Aim: find the share of Hf replaced by Nb at which HfB2 (P6/mmm) has a shear modulus of 243 GPa (tolerance 1 GPa). Method: PBEsol, run in VASP 6.6.1. We are restricted to 0, 25, 50, 75 and 100 %. Any other setting cannot be run.

Starting at 0 % gives 258 GPa.
An end setting was used first and its value is too high. Only one side is left to search, and 25 % comes next, with 243 GPa.
This is close enough to 243 GPa, so the search ends here, after two runs.